This report tracks a search for the biaxial strain in the (100) plane that brings the maximum zone-centre phonon frequency without LO shift of Sc2Ge2O7 (C2/m) to 964.84 cm⁻¹ within 2.00 cm⁻¹, using PBEsol in the unnamed code. The available settings are limited to -3, -1.5, 0, +1.5 and +3 %.

The first result, at 0 %, is 993.06 cm⁻¹. The value is too high. With one run the direction is unknown, so we try -3 %, which gives 999.62 cm⁻¹. That step increased the distance to the target. The next run, at +3 % on the other side, gives 965.26 cm⁻¹. The target, 964.84 cm⁻¹, is met within tolerance. Search complete.